To find the pressure that gives Na8Ti3SnO12 (C2) a minimum direct gap of 2.951 eV (within 0.010 eV), I ran a series of LDA calculations in CP2K. The atomic positions and cell shapes were taken from a prior PBEsol relaxation. Only the following settings can be run: 0, 2, 4 and 8 GPa.

The first run, at 0 GPa, gives 2.892 eV. At an end of the range, the first value was too low. There is nothing further out to try, so the search steps inward to 4 GPa, where the value is 2.999 eV. A straight line through the last two runs reaches the target at about 2.2 GPa. The nearest available setting is 2 GPa, which gives 2.948 eV. That is within tolerance of the target, so the search stops here.